Target: a minimum direct gap of 1.281 eV for BaSnO3 (cubic perovskite), within 0.005 eV. The setting varied is strain along [111] under uniaxial stress, and the minimum direct gap is calculated with PBE using FLEUR. Prior to the calculations, each structure was relaxed with PBEsol. Only the following settings can be checked: -1, -0.5, 0, +0.5 and +1 %.

At -0.5 %, the starting point, the result is 1.380 eV. Since the value is too high and the direction is not yet known, a second run was made at 0 %. It gives 1.375 eV.

Right direction, but short of the target. Going on to +0.5 % gives 1.331 eV. The next setting comes from a straight line through the last two runs, which hits the target at roughly +1.07 %. Nearest available is +1 %, with 1.283 eV. That is within tolerance of the target, so the search stops here.